# Searching crystals of three elements for a target mean nearest-neighbour distance

This section looks for a crystal among 11 crystals of three elements whose mean nearest-neighbour distance is 1.96 Å, within 0.03 Å. Candidates are calculated one after another with PBE in the unnamed code.

Known values of mean atomic mass for all candidates are listed here.

```
candidate	structure	mean atomic mass (u)
La4N3F3	P2/m	65.47
YGa3N4	Cm	44.26
HfSnO4	P-3m1	60.20
In2CS	R3m	68.43
ZnCuO2	P3m1	40.23
Zr3HfSe8	P-4m2	90.33
HfPtSi	half-Heusler	133.89
BaTiO3	P4mm	46.64
Co2CuGe2	Pmma	65.33
Zr3HfSe8	Pmm2	90.33
RbErO2	R-3m	71.18
```

Earlier results for crystals of three elements show that those with a higher mean atomic mass mostly have a larger mean nearest-neighbour distance. This guides the choice of candidates. For YGa3N4, the first candidate, the result is 2.00 Å. Since the value is above the target, a candidate with a lower mean atomic mass is chosen: ZnCuO2, at 40.23 u. Its result is 1.97 Å. Here the search is complete. This is the crystal that matches 1.96 Å.